The question is which of 9 crystals that contain titanium has a Young's modulus of 101.15 GPa, within 10.00 GPa. The Young's modulus is calculated for one candidate at a time with r2SCAN in the unnamed plane-wave code. The table below lists one value per candidate. That value is the mean nearest-neighbour distance, taken from earlier calculations.

| candidate | structure | mean nearest-neighbour distance (Å) |
|---|---|---|
| TiCo6Mo | P-6m2 | 2.44 |
| TiO2 | P4_2/mnm | 1.95 |
| HfTi3Al2C2 | P3m1 | 2.32 |
| TiSi3O8 | P2/m | 1.80 |
| TiAgPtRu | F-43m | 2.71 |
| Ca2ZrTiO6 | P4/mmm | 2.12 |
| ZrTiC2 | P4/mmm | 2.26 |
| TiAlIrRu | P4mm | 2.61 |
| Ti3W5 | R32 | 2.59 |

For crystals that contain titanium, the mean nearest-neighbour distance and the Young's modulus tend to move in opposite directions. A larger mean nearest-neighbour distance usually means a lower Young's modulus. The search uses this pattern.

1. The search starts with TiCo6Mo. The result is 356.24 GPa.
2. The target is lower. Hence TiAgPtRu is tried, whose mean nearest-neighbour distance is larger at 2.71 Å. Its value is 106.32 GPa.

With this result the search is complete after two runs. This crystal is the answer.